Here we search 10 crystals that contain rubidium for a volume per atom of 15.09 Å³, to within 0.20 Å³. Each candidate is calculated in turn with PBE+U, using VASP.

The table below gives the known mean atomic mass of each candidate.

| candidate | structure | mean atomic mass (u) |
|---|---|---|
| Rb4CdCo3F12 | P1 | 43 |
| RbCo2F5 | Imma | 37 |
| Rb4V2O7 | C2/m | 43 |
| CsRbCr2F8 | Pmmn | 40 |
| Rb2VI6O18 | P-1 | 47 |
| RbCr3F10 | Pmma | 31 |
| RbMnTlO4 | P1 | 58 |
| RbK2Ni2F7 | I4/mmm | 35 |
| Rb2NiAs2O7 | P2_12_12 | 41 |
| RbK5Mn2O7 | Pc | 34 |

Among crystals that contain rubidium, a higher mean atomic mass has mostly gone with a larger volume per atom in earlier results. That is used here to pick candidates.

1. The first candidate is Rb2VI6O18, with a volume per atom of 17.13 Å³.
2. Too high, so the next pick has a lower mean atomic mass. That is Rb2NiAs2O7, at 41 u, and it comes out at 18.22 Å³.
3. The value for Rb2NiAs2O7 drifted away from the target despite its mean atomic mass. So mean atomic mass is not all that matters, and the search carries on. Because the result was too high, the search turned to a lower mean atomic mass. RbCr3F10, with a mean atomic mass of 31 u, gave 13.36 Å³.
4. The last two results, taken on a straight line, suggest a mean atomic mass of roughly 35 u. Nearest to that among the rest is RbK2Ni2F7 (35 u), giving 15.00 Å³.

This crystal fits the target, and the search ends here.